To establish the strain along [100] under uniaxial stress that gives MnCoSb4 (P2/m) a mean nearest-neighbour distance of 2.559 Å, within 0.001 Å, a series of MACE-MPA-0 calculations is run in MACE 0.3.16. Calculations are available only at -2, -1, 0, +1 and +2 %.

Initially, a run is made at 0 %. It returns 2.566 Å. Because stretching a crystal usually moves its atoms apart, a value that is too high points to -2 % as the next setting. This run gives 2.559 Å. This lies within the tolerance, and no further runs are required.